We want to find the biaxial strain in the (010) plane at which ScVGe4 (F222) has an in-plane stress of 2.831 GPa, give or take 0.300 GPa. To get there, we run PBE in VASP 6.6.1. Keep in mind that the choices are -1, -0.5, +0.5 and +1 %. We can't do a run at any other setting.

We start at +0.5 % and get 1.427 GPa. The value so far is too low, and we know that more stretching needs more tensile stress. That points us to +1 %, which gives 2.759 GPa. That's within the tolerance of the target, so we can stop here.